**Finding the strain along [100] under uniaxial stress that gives TiFe2O5 (Cmcm) a chosen volume per atom**

In this search, the setting that changes is the strain along [100] under uniaxial stress, and the goal is a volume per atom of 11.763 Å³ for TiFe2O5 (Cmcm), within 0.007 Å³. All runs use PET-OMat-S in UPET. The calculations can only be carried out at a fixed set of settings, namely -3, -1.5, 0, +1.5 and +3 %.

The search opens at 0 %, with a result of 11.802 Å³. The value so far is too high. Since stretching a crystal usually gives it more volume, the next setting to try is -1.5 %, on the side this points to. It gives 11.766 Å³. This is close enough to the target of 11.763 Å³, so the search stops after two runs.